### A computational search of crystals that contain tungsten for a specified density

Using PET-OMAD-S in UPET, we calculate the density of 10 crystals that contain tungsten in sequence until one reaches 8.07 g/cm³ within 0.40 g/cm³.

The table lists each candidate with its known mean atomic mass.

```
candidate	structure	mean atomic mass (u)
AuW3	Fm-3m	187.1
WC	Cmcm	97.9
W3MoSi8	P2/m	72.7
AgW	Pmma	145.9
V2WP3	P-62c	63.1
VWSn2S8	C2/m	60.7
Ta3W3C5	Cm	104.9
WSe3	P4/nmm	105.2
NbW3O8	Cmmm	64.4
WTeO6	P4mm	50.9
```

Earlier results for crystals that contain tungsten show that a higher mean atomic mass mostly goes with a higher density, which guides the choice of candidates. The search begins with Ta3W3C5. Its calculated density is 15.60 g/cm³. Since the value lies above the target, we choose VWSn2S8, a crystal with a lower mean atomic mass (60.7 u). It returns 4.70 g/cm³. A straight line through the last two results puts the target at a mean atomic mass of about 74.4 u. Of the remaining candidates, W3MoSi8 comes nearest (72.7 u) and gives 9.04 g/cm³. A linear estimate from the last two results places the target near a mean atomic mass of 70.0 u. The closest remaining candidate, NbW3O8 at 64.4 u, yields 9.53 g/cm³. NbW3O8 departs from the rule of thumb, as its result lies further from the target. Factors beyond mean atomic mass play a role. To lower the result, the search moves to a lower mean atomic mass with V2WP3 (63.1 u), which gives 7.84 g/cm³. This is the crystal sought, and the search ends after five runs.